A target electron affinity among films with (11-20) faces that contain bismuth

We search 15 films with (11-20) faces that contain bismuth for an electron affinity of 3.17 eV, within 0.05 eV, calculating one candidate after another with PBE in VASP. We already have the band gap for all candidates from earlier calculations. Here they are.

```
candidate            crystal structure                    film  band gap (eV)
TlBiSe2(11-20)                    R-3m                   8.6 Å            1.2
InBBiAs(11-20)                     R3m                   8.3 Å            0.4
AlInBiSb(11-20)                    R3m                   4.6 Å            1.0
AlBiO3(11-20)                      R3c                   8.1 Å            2.9
InAu2BiSb2(11-20)                  R3m                   4.6 Å            0.5
Bi2SbAs(11-20)                       –  9 Å, As at the surface            0.2
Na3Li3Bi2(11-20)                 P-6m2                  10.4 Å            0.4
TlBiS2(11-20)                     R-3m                   8.3 Å            1.6
AgBiAsI(11-20)                    P3m1                   8.5 Å            0.6
SrAuBi(11-20)                 P6_3/mmc                   9.8 Å            0.3
SrMg2Bi2(11-20)                  P-3m1                   4.8 Å            1.3
Ga2BiSb(11-20)                     R3m                   4.5 Å            0.8
AgBiS2(11-20)                     R-3m                   8.1 Å            1.0
Lu2Sc2BiSb2P(11-20)                  –   9 Å, P at the surface            0.2
Mg3Bi2(11-20)                    P-3m1                   4.7 Å            1.0
```

We can use what is known for films with (11-20) faces that contain bismuth. In earlier results, those with a larger band gap mostly had a smaller electron affinity, so that is how we pick.

1. For Bi2SbAs(11-20), the first candidate, the electron affinity is 4.27 eV.
2. Above the target, so a larger band gap is next: SrMg2Bi2(11-20) with 1.3 eV. Result: 3.13 eV.

The search stops with this crystal, since it is the one we were looking for.